To find the thickness of a film with (110) faces that brings the work function of CoPt (P4/mmm) to 5.055 eV (tolerance 0.002 eV), we ran a series of PBE calculations in the unnamed plane-wave code. Within this study, runs can be made at 3.8, 5.7, 7.6 and 9.5 Å and at no other setting.

At 3.8 Å, the initial calculation yields 5.133 eV. 7.6 Å was tried next, because the first run, made at the end of the range of settings, gave a value that was too high and left candidates on one side only. It gave 5.055 eV. No further settings were tried, as this value falls within the tolerance. The search thus required two runs.